This search looks for the biaxial strain in the (0001) plane that brings the volume per atom of AlBAsN (R3m) to 12.321 Å³ within 0.030 Å³, using VASP 6.6.1 with r2SCAN. The set of settings that can be run is fixed to -2.25, -1.5, -0.75 and 0 %.

Running at 0 % first, we obtain 12.390 Å³. We know that stretching a crystal usually gives it more volume. With the current value too high, the workflow steps to -1.5 % and obtains 12.070 Å³. The target lies between the results at -1.5 % and 0 %, so we try -0.75 %, which sits between them. It gives 12.229 Å³. The search ends without a match. The target 12.321 Å³ lies between the results for -0.75 % and 0 %, which are neighbouring settings, but neither result is within the tolerance. The closest is 0 %, with 12.390 Å³. A straight line between the two results reaches the target at about -0.32 %.